### NbCu3Se2S2 (Cmm2): the biaxial strain in the (001) plane required for a given density

The question was at which biaxial strain in the (001) plane the density of NbCu3Se2S2 (Cmm2) reaches 4.931 g/cm³, within 0.008 g/cm³. It was answered by calculations with r2SCAN in VASP. Runs can only be carried out at the following settings: -1, -0.5, 0, +0.5 and +1 %.

First, a run at -0.5 % was made, giving 4.889 g/cm³.

So far the value is too low. The next setting, -1 %, was picked on the side indicated by the fact that stretching a crystal usually lowers its density, and it gave 4.930 g/cm³.

This agrees with the target of 4.931 g/cm³ within the tolerance. In total, two runs were made.